Matching a required shear modulus across crystals with the cubic perovskite structure

To determine which of 12 crystals with the cubic perovskite structure has a shear modulus of 61.7 GPa (tolerance 4.0 GPa), successive PBEsol calculations were performed in Quantum ESPRESSO, one candidate at a time.

Earlier calculations provide the formation energy of each candidate. These are collected in the following table.

| candidate | formation energy (eV/atom) |
|---|---|
| SrZrO3 | −3.35 |
| BaZrO3 | −3.37 |
| LaCuO3 | −2.08 |
| KNbO3 | −2.62 |
| LiPbH3 | 0.14 |
| SrHfO3 | −3.44 |
| SrGeO3 | −2.34 |
| TiGeO3 | −2.08 |
| ZrSnO3 | −2.39 |
| CsGeI3 | −1.02 |
| AgWO3 | −1.46 |
| LiSrH3 | −0.57 |

Among crystals with the cubic perovskite structure, earlier results show that a higher formation energy generally goes with a lower shear modulus. This trend guided the choice of candidates.

We began with LiPbH3, for which the shear modulus was calculated to be 24.0 GPa. The result lies below the target. The next candidate, CsGeI3, has a lower formation energy (−1.02 eV/atom) and gave 12.6 GPa. Against expectation, CsGeI3 took the value further from the target. The formation energy therefore does not determine the outcome on its own, and the search proceeded. With the result below the target, the search moved to KNbO3, whose formation energy is lower at −2.62 eV/atom, and obtained 120.4 GPa. Fitting a straight line to the last two results suggests a formation energy of roughly −1.75 eV/atom. AgWO3, at −1.46 eV/atom, is the closest of the candidates left and gave 59.9 GPa. The target is met by AgWO3, with a value of 59.9 GPa, after four runs.